## Al2PN (P3m1): finding the pressure that gives a chosen volume per atom

This section determines the pressure at which Al2PN (P3m1) attains a volume per atom of 13.267 Å³, with a tolerance of 0.100 Å³. All runs use PBE in Quantum ESPRESSO. Runs are possible at 0, 5, 10, 15 and 20 GPa and at no other setting.

Starting at 0 GPa, we obtain 15.293 Å³. At this stage the value is too high. Because pressure lowers the volume per atom, the search moves to 10 GPa. The result is 14.152 Å³. By a linear estimate, the target lies at about 17.8 GPa. The closest setting we can use is 20 GPa, which gives 13.325 Å³. The result falls within the tolerance around the target. The search is complete after three runs.